Finding the share of S replaced by Se that gives SnS2 (single layer) its wanted in-plane Young's modulus

For SnS2 (single layer), we search for the share of S replaced by Se that brings the in-plane Young's modulus to 70.97 N/m, within 0.50 N/m. Each run uses LDA in the unnamed plane-wave code. The available runs use 0, 12.5, 50, 75 and 100 %, and nothing lies in between.

The first run, at 75 %, gives 65.16 N/m. This is too low, and a single run does not show which way to go. A second run at 100 % gives 63.11 N/m. From a straight line through the last two points, the target lies at about 4 %. The nearest setting, 0 %, gives 72.79 N/m. A linear estimate gives about 19 %. Since 12.5 % is the nearest available setting, we run it and get 71.30 N/m. With this value inside the tolerance, no further run is needed.